# Selection of crystals that contain tellurium by transverse speed of sound

To find which of 12 crystals that contain tellurium came to a transverse speed of sound of 2.22 km/s, within 0.04 km/s, candidates were calculated singly in UPET with PET-MAD-S 1.6.

Values of mean nearest-neighbour distance from earlier calculations were available for all candidates and are given below.

```
candidate    structure  mean nearest-neighbour distance (Å)
CdPb5Te6          C2/m                                 3.20
MgZn5Te5S         P3m1                                 2.58
Zn5HgTe5S         P3m1                                 2.59
Cd6TeSe3S2          Pm                                 2.61
CdHg4Te4Se          P1                                 2.76
Zn7Te5SeS           Cm                                 2.52
Zn6TeSe3S2        P3m1                                 2.41
Hg5Te4Se           I-4                                 2.77
MgZnCd2Te4       P-4m2                                 2.76
Pd4Sb4TeSe3         R3                                 2.66
Zn2Cd3HgTe6       P3m1                                 2.74
Ge7Te6Se            R3                                 2.75
```

In earlier results for crystals that contain tellurium, those with a larger mean nearest-neighbour distance tended to have a lower transverse speed of sound. Candidates were chosen with this in mind.

The calculation for Zn2Cd3HgTe6, the starting candidate, gave 1.50 km/s.

To raise the value, Zn7Te5SeS was calculated next, its mean nearest-neighbour distance being 2.52 Å and thus smaller. The result was 2.20 km/s.

This was the crystal sought, and the search ended after two runs.